For Zr (hcp), which pressure brings the c-axis Drude plasma energy to 4.512 eV, within 0.020 eV? We calculate it with PBEsol, using the unnamed code. The settings we can actually compute are 0, 2, 4 and 6 GPa, and no others.

We start at 4 GPa and get 4.738 eV.

This is above the target, and one run is not enough to know which way to move. At 6 GPa the result is 4.966 eV.

The linear estimate from the last two runs is about 2.0 GPa. The nearest setting we can use is 2 GPa: 4.626 eV.

From the last two runs, a straight line gives about 0.7 GPa. Closest available is 0 GPa, which gives 4.508 eV.

That lands within the tolerance around the target 4.512 eV, and we stop.